The question addressed here is which share of Bi replaced by Sb yields a density of states near the Fermi level of 0.618 states/eV per atom for NiBi (NiAs type), within 0.005 states/eV per atom. It is answered by PBE calculations in GPAW 26.7.0. The geometries were not relaxed in these calculations but had been optimized earlier with PBEsol. The settings accessible to the calculations are restricted to 0, 16.7, 50, 83.3 and 100 %.

The search is started at 16.7 %, which yields 0.607 states/eV per atom. This value is too low. Since a single run does not show in which direction the setting must be changed, a second calculation is performed at 50 %, which gives 0.584 states/eV per atom.

Assuming a linear dependence between the last two points, the target would be reached at about 1 %. At 0 %, the nearest setting available, 0.620 states/eV per atom is obtained. The target value, 0.618 states/eV per atom, is thus reached within the tolerance, and the search was stopped.